Using PBEsol in SIESTA 5.4.2, the band gap is calculated for candidates from 12 crystals of space group Fm-3m that contain fluorine in turn until one lies within 0.2 eV of 5.2 eV. Earlier calculations give the formation energy for every candidate, as shown in the following table.

| candidate | formation energy (eV/atom) |
|---|---|
| SiF3 | -2.5621 |
| Cs2MgZnF6 | -3.0007 |
| Na2LiMnF6 | -2.7726 |
| K2AgWF6 | -2.1433 |
| Na2PdF6 | -2.0850 |
| Na3YF6 | -3.2629 |
| Cs2LiMnF6 | -2.8742 |
| K2MgZnF6 | -3.0752 |
| PbF3 | -2.0464 |
| Rb2PbClF6 | -2.0173 |
| GeF3 | -2.2122 |
| SnF3 | -2.3479 |

The candidates are crystals of space group Fm-3m that contain fluorine. For such crystals of space group Fm-3m that contain fluorine, earlier results link a higher formation energy with a smaller band gap in most cases. The choice relies on this link.

Starting with Cs2LiMnF6, the result is 0.0 eV. Below target. Next is Na3YF6, chosen for its lower formation energy (-3.2629 eV/atom), with the result 5.3 eV. This crystal meets the target, which ends the search.